The aim is to locate the pressure for which the lattice parameter c of RbKBrF (Pmmm) comes to 5.483 Å within 0.020 Å, using PET-OMAD-S in UPET 0.3.1. Keep in mind that the available settings are limited to 0, 1, 2 and 3 GPa.

The search begins at 0 GPa, which gives 5.672 Å. The value so far is too high, and since pressure usually shortens the lattice parameters, the next setting to try is 1 GPa, which gives 5.526 Å. Since the value moved the right way but fell short, 3 GPa comes next and gives 5.349 Å. The target lies between the results at 1 GPa and 3 GPa, so the next run is at 2 GPa, in between, and it gives 5.426 Å. The target of 5.483 Å lies between the results for 1 GPa and 2 GPa, which are neighbouring settings, but neither result is within the tolerance. The closest is 1 GPa at 5.526 Å, and a straight line between the two results would reach the target at about 1.4 GPa.